### Screening crystals that contain platinum for a target density of states near the Fermi level

This search goes through 14 crystals that contain platinum to find one with a density of states near the Fermi level of 1.093 states/eV per atom within 0.050 states/eV per atom. The calculations use WC in SIESTA 5.4.2, one crystal at a time.

For all candidates, the mean atomic mass is known in advance. The values are as follows.

\begin{tabular}{lrr}
\hline
candidate & structure & mean atomic mass (u) \\
\hline
YInPt & P-62m & 132.94 \\
PdPtSiGe & Pmn2\_1 & 100.55 \\
TaPt & CsCl type & 188.01 \\
Pt4Si3Ge & Pm & 117.15 \\
MgIn3Pt2 & R3m & 126.49 \\
PtRu & P4/mmm & 148.07 \\
Al3Pt2 & P-3m1 & 94.22 \\
FePt3 & Cu3Au type & 160.27 \\
Co2Pt2Si3Ge & Pm & 83.11 \\
AlAgPtRu2 & I4mm & 106.41 \\
NbPt & CsCl type & 143.99 \\
CuPt & WC type & 129.31 \\
LiPt & WC type & 101.01 \\
PtSi & I-4m2 & 111.58 \\
\hline
\end{tabular}

The choice of candidates is guided by earlier results for crystals that contain platinum, in which a higher mean atomic mass mostly came with a higher density of states near the Fermi level.

The first candidate is YInPt, and its density of states near the Fermi level comes out as 0.666 states/eV per atom.

Since the value is too low, the next candidate is FePt3, with a higher mean atomic mass of 160.27 u. Its result is 1.061 states/eV per atom.

Since this is within the tolerance of the target, no further crystals need to be examined.